The target is a mean nearest-neighbour distance of 1.832 Å for ZrSi2GeO8 (C2/m), within 0.001 Å, and the setting to be found is the biaxial strain in the (001) plane. All runs use r2SCAN in VASP 6.6.1. The available settings are limited to 0, +0.8, +1.6 and +2.4 %, and no runs are possible between or beyond them.

At 0 %, the first calculation gives 1.824 Å. With the result too low, the choice of the next setting follows from the fact that stretching a crystal usually moves its atoms apart. Running +1.6 % gives 1.832 Å. This is within the tolerance, so the search ends here after two runs.